### Screening crystals that contain germanium for a target band gap

I have 12 crystals that contain germanium to choose from, and I want one with a band gap of 2.0 eV within 0.2 eV. I compute the band gap for one candidate at a time, with r2SCAN in the unnamed code. Before choosing, I collected the volume per atom of each candidate from earlier calculations, as shown in the following table.

<table>
<tr><th>candidate</th><th>volume per atom (Å³)</th></tr>
<tr><td>GeO2 (P4_12_12)</td><td>14.7</td></tr>
<tr><td>Ge3Sn3N8 (Imm2)</td><td>11.6</td></tr>
<tr><td>PdGe (Pnma)</td><td>16.1</td></tr>
<tr><td>NiGe (Pnma)</td><td>13.3</td></tr>
<tr><td>NiPd3Ge4 (Cc)</td><td>15.5</td></tr>
<tr><td>SiGe (P6_3mc)</td><td>21.3</td></tr>
<tr><td>SiGeO4 (I4_1md)</td><td>8.5</td></tr>
<tr><td>GeSiC2 (Cm)</td><td>11.1</td></tr>
<tr><td>Si3GeC4 (P3m1)</td><td>10.7</td></tr>
<tr><td>Si2GeC (P-4m2)</td><td>15.1</td></tr>
<tr><td>Si4GeC5 (P3m1)</td><td>10.6</td></tr>
<tr><td>GeSn (P-6m2)</td><td>29.1</td></tr>
</table>

For crystals that contain germanium, the band gap is mostly smaller where the volume per atom is larger, according to earlier results. This guided my choice. The first calculation, for GeSn, gives 0.0 eV. Since the result is too low, I moved to SiGe, whose volume per atom is smaller at 21.3 Å³. The result is 0.7 eV. The value is below the target. I therefore chose PdGe, with its smaller volume per atom of 16.1 Å³, and got 0.0 eV. The result for PdGe moved away from the target, against the rule of thumb, so the volume per atom is not all that counts. I continue the search. Since the result is too low, I moved to Si4GeC5, whose volume per atom is smaller at 10.6 Å³. The result is 2.0 eV. This crystal meets the target of 2.0 eV, and I stopped the search here.